**Search over biaxial strain in the (001) plane for a target volume per atom in CoSi2 (fluorite)**

This entry records the search for the biaxial strain in the (001) plane at which the volume per atom of CoSi2 (fluorite) reaches 12.57 Å³, within 0.01 Å³. Each run is a PBEsol calculation performed in the unnamed plane-wave code. Calculations are available only at the following settings: -1.6, -0.8, 0, +0.8 and +1.6 %.

At 0 %, the initial calculation yields 12.49 Å³.

So far the result is too low. It is known that stretching a crystal usually gives it more volume. The search therefore moves to +0.8 %, which yields 12.57 Å³.

The deviation from the target is within the tolerance, and the search stops here.